Target: a density of 8.420 g/cm³ for Zr5HfN6 (Cm), within 0.010 g/cm³. Setting: biaxial strain in the (001) plane. Method: PET-MAD-S 1.6 in UPET. Calculations are available only at -2.4, -1.6, -0.8 and 0 %.

A first run at 0 % yields 8.328 g/cm³.

So far the value is too low. The next setting is -0.8 %, chosen because stretching a crystal usually lowers its density. It gives 8.425 g/cm³.

The tolerance is met, and the search ends here.